**Searching among mercury-doped crystals for a wanted change in volume per atom**

Our question: among 8 mercury-doped crystals, which one has a change in volume per atom of 1.785 %, to within 0.060 %? Each candidate is calculated separately with PBEsol in Quantum ESPRESSO 7.5. The following table collects the distance to the site's neighbours of each candidate from earlier calculations.

| candidate | crystal structure | defect | mean distance to neighbours (Å) |
|---|---|---|---|
| Cu2ZnSnS4 | I-42m | Hg-doped, cell of 32 atoms | 2.5245 |
| Rb2KAlF6 | Fm-3m | Hg-doped, cell of 40 atoms | 2.5133 |
| KInSn | half-Heusler | Hg-doped, cell of 24 atoms | 3.1433 |
| Sc3Al2GaN6 | Cm | Hg-doped, cell of 24 atoms | 2.2377 |
| SrLaAlO4 | I4mm | Hg-doped, cell of 35 atoms | 2.1816 |
| AlGa3PN3 | P3m1 | Hg-doped, cell of 32 atoms | 2.2470 |
| GaIn2N3 | P3m1 | Hg-doped, cell of 24 atoms | 2.2386 |
| AlCuTe2 | P3m1 | Hg-doped, cell of 36 atoms | 2.8510 |

A useful pattern from earlier results: among mercury-doped crystals, a larger distance to the site's neighbours mostly comes with a smaller change in volume per atom. We will use this as a guide.

To begin, we take Hg-doped KInSn, which gives 0.391 %.

Since the value falls short, we look for a smaller distance to the site's neighbours. Hg-doped AlCuTe2 has 2.8510 Å, and its result is 1.838 %.

This lies within the tolerance, so the search ends with this crystal.